**Matching a target mean nearest-neighbour distance in TiNbAl6 (Cmmm) by varying the strain along [100] under uniaxial stress**

The mean nearest-neighbour distance of TiNbAl6 (Cmmm) is to be brought to 2.666 Å, within 0.002 Å. The required strain along [100] under uniaxial stress is found by runs with r2SCAN, done in the unnamed plane-wave code. Calculations can be carried out at -1.5, -1, -0.5 and 0 %, and at no other settings.

A first run at 0 % gives 2.700 Å. The present value is too high. The side to search is set by a known relation: stretching a crystal usually moves its atoms apart. Accordingly −1 % is used. It yields 2.678 Å. A straight line through the last two runs reaches the target at about −1.55 %. The nearest available setting is −1.5 %. It gives 2.665 Å. This lies within the tolerance of the target. The search is finished after three runs.